**The volume per atom of GaPb2SbO6 (P4/mmm) as the biaxial strain in the (100) plane is varied**

We sought the biaxial strain in the (100) plane at which the volume per atom of GaPb2SbO6 (P4/mmm) reaches 12.747 Å³, within 0.030 Å³. The volume per atom was calculated with PBEsol in the unnamed plane-wave code. Only -2, -1, 0, +1 and +2 % are available as settings for the runs.

Starting at +2 %, we obtain 12.847 Å³.

It is known that stretching a crystal usually gives it more volume. The result so far was too high, so the next setting was 0 %. This gave 12.508 Å³.

From a straight line through the last two results, the target lies at about +1.4 %. At +1 %, the closest setting, the value is 12.675 Å³.

No available setting reaches 12.747 Å³ within the tolerance. The two neighbouring settings +1 % and +2 % give results on either side of it. Of these, +1 % is closer, with 12.675 Å³. Linear interpolation places the target at about +1.4 %.

All runs described above are collected in the following table, in order.

<table>
<tr><th>strain (%)</th><th>volume per atom (Å³)</th></tr>
<tr><td>2</td><td>12.847</td></tr>
<tr><td>0</td><td>12.508</td></tr>
<tr><td>1</td><td>12.675</td></tr>
</table>